Which pressure brings the volume per atom of TaNbC2 (R-3m) to 11.133 Å³, give or take 0.010 Å³? The answer comes from r2SCAN calculations in the unnamed code. The data set covers 0, 1.5, 3 and 6 GPa and no intermediate settings.

The first run, at 0 GPa, gives 11.185 Å³.

The value so far is too high. Since pressure lowers the volume per atom, the next run uses 3 GPa, which gives 11.084 Å³.

A linear estimate from the previous two runs gives about 1.5 GPa. Next comes 1.5 GPa, the nearest available setting, with 11.133 Å³.

This meets the target: at 1.5 GPa the value is 11.133 Å³, close enough to 11.133 Å³, after three runs in all.